Search among 10 crystals that contain fluorine for a volume per atom of 16.9 Å³, within 0.2 Å³. Each candidate is calculated separately with PBE+U, using VASP 6.6.1.

The mean atomic mass is already known for each candidate and is listed below.

```
candidate    structure  mean atomic mass (u)
NaAlNiF6          P321                  24.7
VTlOF4          P2_1/c                  49.6
VMnAg2F7          Imma                  41.3
V2CoO3F6            C2                  26.9
MgFeAg2F7         Ima2                  39.0
Li3Ni4O4F3      I4/mmm                  26.9
ScNiF5            Cmcm                  28.4
CsNa2Co2F7        Fmmm                  35.8
LiMn5F12          Cmmm                  28.3
Cs2Ni3AgF12       R-3m                  43.2
```

In earlier results for crystals that contain fluorine, the mean atomic mass and the volume per atom mostly rise together: a higher mean atomic mass, a larger volume per atom. This trend guides the search among the candidates.

1. We start with Li3Ni4O4F3. The result is 9.0 Å³.
2. The last result is too low, so the next candidate has a higher mean atomic mass: VTlOF4, with 49.6 u. It gives 17.7 Å³.
3. To lower the result, Cs2Ni3AgF12 is taken next, with a lower mean atomic mass of 43.2 u. It gives 16.1 Å³.

The search ends without a match. From the results so far and the rule that guided the search, the wanted crystal should have a mean atomic mass between 43.2 u and 49.6 u, but none of the untried candidates falls in that interval. The closest result was that of Cs2Ni3AgF12, at 16.1 Å³.